The aim is to identify, among 12 crystals that contain fluorine, a crystal whose volume per atom is 42.36 Å³ within 0.80 Å³. Calculations with PBE in GPAW are performed on one candidate at a time.

The table below gives the mean atomic mass, known in advance, for every candidate.

\begin{tabular}{lrr}
\hline
candidate & structure & mean atomic mass (u) \\
\hline
CaSnF4 & P2\_1 & 39.13 \\
CaF2 & Pnma & 26.02 \\
K2PtF6 & P-3m1 & 43.03 \\
Cs2IF & R-3m & 102.93 \\
CaMgF4 & P4/mmm & 23.40 \\
HfMnF6 & Fm-3m & 43.43 \\
K2ClF & Pma2 & 33.16 \\
MnZnCo2F8 & Pm & 32.51 \\
Tl2SiF6 & Fm-3m & 61.20 \\
Mg3CdF8 & C2/m & 28.11 \\
K2MgF4 & I4/mmm & 25.50 \\
Rb3KCl2F2 & Pm & 50.55 \\
\hline
\end{tabular}

The choice of candidates rests on earlier findings for crystals that contain fluorine, according to which their mean atomic masses and volumes per atom mostly increase together. The search begins with CaMgF4, for which the calculation gives 12.19 Å³. Because this value is below the target, the next calculation concerns Cs2IF, whose mean atomic mass is higher, at 102.93 u. It returns 41.89 Å³. Accordingly, this is the crystal sought, and no further candidates need to be examined.